The aim was to find which of 9 crystals of space group P6_3mc had a minimum direct gap of 1.6 eV, within 0.1 eV. The minimum direct gap was calculated for one candidate at a time with PBE+D3(BJ) in CP2K.

For each candidate the volume per atom was known from earlier calculations, as listed in the following table.

```
candidate,volume per atom (Å³)
AlGa2N3,11.25
SiC,10.23
AlGa2As3,23.02
BiTeCl,32.38
MgZn2O3,12.17
ZnHgS2,22.65
AlGa2Sb3,29.23
ZnS,19.56
GaInSe2,27.20
```

Among crystals of space group P6_3mc, earlier results had shown that the minimum direct gap was mostly smaller where the volume per atom was larger. The candidates were picked with this in mind.

ZnHgS2 came first and gave a minimum direct gap of 0.4 eV. Too low, so the search moved to a smaller volume per atom, choosing MgZn2O3 at 12.17 Å³. It gave 1.3 eV. This was too low, so a crystal with a smaller volume per atom came next: SiC, whose volume per atom was 10.23 Å³. It gave 3.4 eV. A linear estimate from the last two results pointed to a volume per atom of about 11.89 Å³. The nearest remaining candidate was AlGa2N3 (11.25 Å³), which gave 2.4 eV. The search ended without a match. From the results so far and the rule that guided the search, the wanted crystal was expected to have a volume per atom between 11.25 Å³ and 12.17 Å³, but none of the untried candidates fell in that range. The closest result was that of MgZn2O3, at 1.3 eV.